**Finding a target minimum direct gap among crystals that contain silicon**

Which of 11 crystals that contain silicon has a minimum direct gap of 1.004 eV, within 0.100 eV? The minimum direct gap is calculated for one candidate at a time with PBE in VASP.

Earlier calculations give the mean nearest-neighbour distance of each candidate. They are listed below.

| candidate | structure | mean nearest-neighbour distance (Å) |
|---|---|---|
| Ag2SiO3 | Cmcm | 1.8198 |
| Si3Pb2C5 | Cm | 1.9696 |
| ScGaSi2O7 | C2 | 1.7141 |
| Mg2SiGeO6 | Cm | 1.8293 |
| Si3SnC4 | R3m | 1.9134 |
| ZrSiO4 | Cmmm | 1.8668 |
| Si5C2 | Imma | 1.8838 |
| Zr2TiSiO8 | I-4m2 | 1.7967 |
| ZrSi2PbO8 | Pmmm | 1.9134 |
| HfSi2N4 | Cc | 1.7681 |
| MgSiP2 | Pna2_1 | 2.3251 |

For crystals that contain silicon, the minimum direct gap mostly falls as the mean nearest-neighbour distance rises. Earlier results show this. The choice of the next candidate follows it. First candidate: Zr2TiSiO8, with a minimum direct gap of 3.505 eV. Too high. Si3Pb2C5 is chosen next for its larger mean nearest-neighbour distance of 1.9696 Å. The result is 1.095 eV. The crystal meets the target. No further candidates are needed.